Calculations with MACE-MPA-0 in MACE were performed for one candidate at a time, to identify which of 14 crystals of four elements has a maximum zone-centre phonon frequency without LO shift of 450.6 cm⁻¹ within 20.0 cm⁻¹. Earlier calculations give the following values of the mean nearest-neighbour distance for the candidates.

```
candidate    structure  mean nearest-neighbour distance (Å)
Zr2Hf2SeS7          Cm                                 2.56
Al3AsPN             Cm                                 2.12
Sc2GaInN4       I4/mmm                                 2.20
HfNbSiC            R3m                                 2.36
Si3Ge2SnN8          Pm                                 1.79
Ba3VRhO7          I4mm                                 2.18
HfCuPbO4          I4mm                                 2.08
Na2Li4InSb        R-3m                                 2.98
KVCu3S4          P-43m                                 2.33
Sc3Al3Ga2N8         Pm                                 1.95
La3ScCl4O4        I4mm                                 2.50
AlInAsP         Pmn2_1                                 2.44
Sc3Zn2GaO8        R-3m                                 2.05
InBSbN             R3m                                 1.89
```

Within crystals of four elements, earlier results link a larger mean nearest-neighbour distance to a lower maximum zone-centre phonon frequency without LO shift in most cases. The candidates were chosen on this basis.

For Na2Li4InSb, the first candidate, the calculated maximum zone-centre phonon frequency without LO shift is 279.0 cm⁻¹. The value lies below the target. Zr2Hf2SeS7, whose mean nearest-neighbour distance is smaller at 2.56 Å, was calculated next and gives 313.1 cm⁻¹. To raise the result, a candidate with a smaller mean nearest-neighbour distance was selected: KVCu3S4, with 2.33 Å. It gives 440.3 cm⁻¹. The result matches the target of 450.6 cm⁻¹ within the tolerance, so this is the crystal sought.